For WMo3S8 (single layer), the task is to locate the biaxial strain in its plane that gives a minimum direct gap of 1.712 eV, with a tolerance of 0.030 eV. The runs are done with GLLB-SC in GPAW 26.7.0. These calculations start from structures relaxed with PBE, not with the method used for the properties themselves. Runs exist for 0, +0.8, +1.6 and +3.2 % and for no other settings, so the question has to be answered on this grid.

At +1.6 %, the starting point, the result is 1.998 eV.
This value lies above the target. One run alone does not tell us in which direction to go, so we try +3.2 % next and obtain 1.724 eV.
The result therefore meets the target of 1.712 eV within the tolerance, and we end the search.